### Dependence of the band gap of ZnCd3Te2Se2 (Cm) on the strain along [001] under uniaxial stress

For ZnCd3Te2Se2 (Cm), the strain along [001] under uniaxial stress is varied until the calculated band gap equals 0.94 eV within 0.01 eV. All runs use r2SCAN in GPAW. Calculations are available only at the settings -3, -2, -1 and 0 %.

The first run, at -2 %, gives 1.02 eV. A second point is needed, as the value is too high but one run cannot show which way to go. At -1 %, the result is 0.99 eV. A straight line through the last two runs reaches the target at about +0.7 %. The nearest available setting is 0 %, which gives 0.95 eV. This is close enough to the target of 0.94 eV, and the search stops.